For 13 crystals that contain carbon, the shear modulus is computed candidate by candidate with PET-MAD-S 1.6 in UPET 0.3.1 until one reaches 65 GPa within 3 GPa.

For each candidate, the formation energy is available from earlier calculations and is given in the table below.

```
candidate   structure  formation energy (eV/atom)
Zr2NbCN2         Imm2                     -1.4829
LuB2C2         P4/mbm                     -0.5392
Ta5NbC3            Cm                     -0.7072
Nb3CN2           C2/m                     -1.0265
ZrHf2AsC          R3m                     -0.7866
Zr4Al2CN        P-3m1                     -0.9905
WSi3C4           P3m1                     -0.0441
ZrTa2Mo3C6       P2/m                     -0.3670
Ta3WC2          P-3m1                     -0.5557
ZrHf5C2N4        C2/m                     -1.7093
Ba2Li2CS        P-6m2                     -0.5271
GaAgB4C4         P2/m                      0.1309
Sc2Nb2CN3        R-3m                     -1.3383
```

The selection is guided by earlier results for crystals that contain carbon: in these, the shear modulus mostly falls as the formation energy rises.

1. Starting with Zr4Al2CN, the shear modulus is 97 GPa.
2. The next candidate, Ba2Li2CS, has a higher formation energy of -0.5271 eV/atom, chosen because the last result was too high. Its result is 22 GPa.
3. Linear estimate: formation energy of about -0.7928 eV/atom. Among the remaining candidates, ZrHf2AsC (-0.7866 eV/atom) is nearest and yields 63 GPa.

The crystal therefore matches the target of 65 GPa within tolerance, after three runs.